# Finding the strain along [0001] under uniaxial stress that gives SrBi2O6 (P-31m) a chosen uniaxial stress

For SrBi2O6 (P-31m), we want to find the strain along [0001] under uniaxial stress at which the uniaxial stress comes to 0.79 GPa, within 0.20 GPa. We answer this with calculations using MACE-MPA-0 in MACE. To answer this, we work with a short list of settings: -3, -1.5, +1.5 and +3 %. No other settings can be used for the runs.

The first run, at -3 %, gives -1.68 GPa. Let us use what we know from physics. The current value is too low, and more stretching needs more tensile stress. That points us toward +1.5 %, and the calculation gives 0.89 GPa. This is close enough to the target of 0.79 GPa, so the search ends after two runs. If we want exactly 0.79 GPa, interpolating between the runs gives a setting of about +1.32 %.